Adjusting biaxial strain in the (0001) plane to reach a chosen in-plane stress in Zr2AgC (P6_3/mmc)

I wanted to find the biaxial strain in the (0001) plane at which the in-plane stress of Zr2AgC (P6_3/mmc) reaches -1.02 GPa, within 0.20 GPa, using PET-OMat-S calculations in UPET. I can only run calculations at the following settings: -1, -0.5, +0.5 and +1 %.

The first run, at +0.5 %, gave 1.04 GPa.

So far the result is too high. It is known that more stretching needs more tensile stress. On that basis I continued with -0.5 %, which gave -1.07 GPa. The result lies within the tolerance of the target, so no further runs are needed.